## Finding the pressure at which CuAgPdSn (R3m) attains a chosen density

Using r2SCAN in the unnamed plane-wave code, I searched for the pressure at which the calculated density of CuAgPdSn (R3m) equals 10.099 g/cm³ to within 0.040 g/cm³. Calculations can be carried out only at the following settings: 0, 3, 6, 9 and 12 GPa.

The initial calculation at 6 GPa resulted in 10.550 g/cm³. It is known that pressure raises the density. As my value so far was too high, I moved to 3 GPa, where the calculation gave 10.334 g/cm³. The last two runs, joined by a straight line, point to about -0.3 GPa. At 0 GPa, the closest available setting, I obtained 10.096 g/cm³. With this value inside the tolerance, I stopped the search after three runs in total.